# Target strain normal to the plane for Ba2RuPbO6 (P4/mmm): a scan over biaxial strain in the (001) plane

This search looks for the biaxial strain in the (001) plane that brings the strain normal to the plane of Ba2RuPbO6 (P4/mmm) to -0.613 %. A deviation of up to 0.100 % is accepted. All runs use PBEsol in GPAW. Runs were possible only at the settings -2.4, -1.2, +1.2 and +2.4 %.

A first calculation at +2.4 % returns -1.308 %. The value obtained so far is too low. Since a crystal that is stretched in a plane usually gets thinner across it, the search moves to -1.2 %. This run gives 0.614 %. Fitting a straight line to the last two runs points to about +1.1 %. We take +1.2 % as the nearest option. The result is -0.668 %. The result is within the tolerance. No further runs are needed.